# Choosing the strain along [010] under uniaxial stress to tune the minimum direct gap of Na4Mg2SeS3 (Fmm2)

Question: which strain along [010] under uniaxial stress gives Na4Mg2SeS3 (Fmm2) a minimum direct gap of 2.567 eV, to within 0.005 eV? Runs with Quantum ESPRESSO at the WC level settle it. Prior to these runs, each structure was relaxed with PBEsol. The possible settings are 0, +1.5, +3 and +4.5 %, and no others.

Starting at +4.5 %, we obtain 2.430 eV. Since the first run was already at an end of the range and came out too low, all remaining settings lie on one side. +3 % is next and gives 2.494 eV. From a straight line through the last two runs, the estimate is +1.3 %. The run at +1.5 %, nearest to it, gives 2.556 eV. Still short of the target after the last step, we go further to 0 %, which yields 2.569 eV. That is within tolerance, so no further run is needed. The search took four runs. An interpolated setting of about +0.23 % would give exactly 2.567 eV.